For AlAs (zinc blende), we look for the thickness of a film with (110) faces that gives a band gap of 1.568 eV, to within 0.030 eV. Each run is an HSE06@PBE calculation in GPAW. The atomic positions and cell shapes come from an earlier relaxation with PBEsol. We can carry out runs at 6, 10, 14.1 and 18.1 Å and at no other settings.

Starting at 6 Å, we find 0.874 eV. Starting at an end of the range gave a value that was too low. That leaves a single direction to search in, and the next choice is 10 Å. It yields 1.375 eV.

The last step went the right way but not far enough, so we go on to 14.1 Å. This gives 1.458 eV. Right direction, not far enough. At 18.1 Å, one step further, the result is 1.563 eV. The search is finished, since this value is close enough to 1.568 eV. It took four runs.